Finding a target surface energy among films with (0001) faces

To find a crystal with a surface energy of 0.42 J/m², within 0.04 J/m², candidates from a set of 10 films with (0001) faces are calculated one by one. The calculations use PBE in VASP 6.6.1.

Previous calculations provide the mean nearest-neighbour distance of each candidate. They are summarised in the table below.

```
candidate,crystal structure,film,mean nearest-neighbour distance (Å)
Lu2O3(0001),P-3m1,5.8 Å,2.2290
LiMg2(0001),P6_3/mmc,15.1 Å,3.0873
La(0001),hcp,12.1 Å,3.6061
Al3In(0001),P6_3/mmc,10.3 Å,2.9172
V2O3(0001),R-3c,4.8 Å,1.8351
SrCd2P2(0001),P-3m1,22.0 Å,2.7370
Cu(0001),P6_3/mmc,6.3 Å,2.5441
LaCl3(0001),P6_3/m,8.7 Å,2.8126
Ir2Ru(0001),CdI2 type,6.7 Å,2.6536
Rh2S3(0001),R-3c,7.9 Å,2.2843
```

Among films with (0001) faces, earlier results suggest that the surface energy mostly falls as the mean nearest-neighbour distance rises. The search uses this to choose the next candidate. First, Rh2S3(0001) is calculated. Its surface energy is 0.96 J/m². Too high, so the next choice is LaCl3(0001), whose mean nearest-neighbour distance is larger (2.8126 Å). The result is 0.27 J/m². A linear estimate from the last two results places the target near a mean nearest-neighbour distance of 2.6978 Å. The closest remaining candidate is SrCd2P2(0001), at 2.7370 Å. It gives 0.42 J/m². This is the crystal that was looked for, found after three runs.